### Searching films with (10-11) faces for a wanted value of surface energy

Out of 15 films with (10-11) faces, the aim was to find one with a surface energy of 3.26 J/m², allowing 0.05 J/m². Candidates were calculated one after another with PBE in GPAW.

From earlier calculations, the mean nearest-neighbour distance was available for all candidates, as shown here.

```
candidate	crystal structure	film	mean nearest-neighbour distance (Å)
SrAg4As2(10-11)	R-3m	3.9 Å	2.64
In2S3(10-11)	R-3c	5.5 Å	2.47
Cu(10-11)	hcp	5.9 Å	2.54
GeO2(10-11)	P3_221	10.5 Å	1.76
ZnSnO3(10-11)	R-3	8.9 Å	2.00
In(10-11)	R-3m	11.5 Å	3.25
B6P(10-11)	R-3m	9.5 Å	1.76
Bi(10-11)	R-3m	18.9 Å	3.10
Sc2O3(10-11)	R-3c	4.4 Å	2.00
In2O3(10-11)	R-3c	9.2 Å	2.08
TiO2(10-11)	P3_121	7.8 Å	1.82
Te(10-11)	P3_121	9.5 Å	2.87
BaCd2As2(10-11)	P-3m1	10.6 Å	2.83
Li3Bi(10-11)	P6_3/mmc	11.2 Å	2.73
Al2O3(10-11)	R-3c	6.0 Å	1.83
```

Among films with (10-11) faces, earlier results showed that the surface energy was mostly lower where the mean nearest-neighbour distance was larger. The search followed this trend.

1. The first candidate was ZnSnO3(10-11), whose surface energy came out as 1.46 J/m².
2. Since the value was below the target, the search moved to a smaller mean nearest-neighbour distance with B6P(10-11), at 1.76 Å, which gave 3.24 J/m².

This crystal met the target within the tolerance, and the search ended after two runs.